## Locating the pressure at which KTi2TaO6 (P4mm) attains a given maximum atomic spin moment

Calculations with PBE in the unnamed plane-wave code are used to locate the pressure at which the maximum atomic spin moment of KTi2TaO6 (P4mm) reaches 0.961 μB to within 0.007 μB. Runs are limited to 0, 5, 10 and 15 GPa, and no intermediate settings are available.

Starting at 0 GPa, we obtain 0.892 μB. At the extreme setting used first, the value was too low. Settings on one side are therefore the only ones left, and 5 GPa was tried next. It gave 0.965 μB. This agrees with the target of 0.961 μB within the tolerance, and the search ends after two runs. Interpolated between the calculated points, 0.961 μB is reached at about 4.73 GPa.